The question was which of these 15 crystals that contain bismuth reaches a longitudinal speed of sound of 5.7 km/s, give or take 0.1 km/s. I worked through them one by one with PET-OMat-S in UPET.

The table below gives the mean atomic mass of each candidate, known before the search.

| candidate | mean atomic mass (u) |
|---|---|
| BaMnBiP (I4/mmm) | 108.1 |
| LaZnAuBi2 (P3m1) | 163.8 |
| LiBiS2 (R-3m) | 70.0 |
| In3Bi2P (P3m1) | 132.2 |
| Li2NbBiO6 (R3) | 41.2 |
| SrLaBi (I4/mmm) | 145.2 |
| InBiTe2 (R-3m) | 144.8 |
| Ni2BiBr (P-4m2) | 101.6 |
| Na3BiO4 (I-42m) | 42.7 |
| Ga2In2BiAs3 (P3m1) | 100.4 |
| CeCuBi (half-Heusler) | 137.5 |
| ScAl2BiO6 (R3) | 40.4 |
| PdPt3Bi8 (R-3) | 197.0 |
| BaPtBi (P2_13) | 180.5 |
| CaLiBi (P4/nmm) | 85.3 |

The choice was guided by earlier results on crystals that contain bismuth: those with a higher mean atomic mass mostly have a lower longitudinal speed of sound. First up was LaZnAuBi2, at 2.7 km/s. That was too low. I tried ScAl2BiO6 next, with a mean atomic mass of 40.4 u, which is lower, and found 6.7 km/s. A straight line through the last two results puts the target at a mean atomic mass of about 71.2 u. Of the crystals left, LiBiS2 comes nearest (70.0 u), and it gave 3.7 km/s. Following a straight line through the last two results, the target lies at a mean atomic mass of about 50.3 u. The nearest crystal left is Na3BiO4 (42.7 u), and its result was 3.9 km/s. As the last result was too low, the search moved to a lower mean atomic mass and took Li2NbBiO6 (41.2 u), giving 5.7 km/s. So this one fits, and I did not need to look further.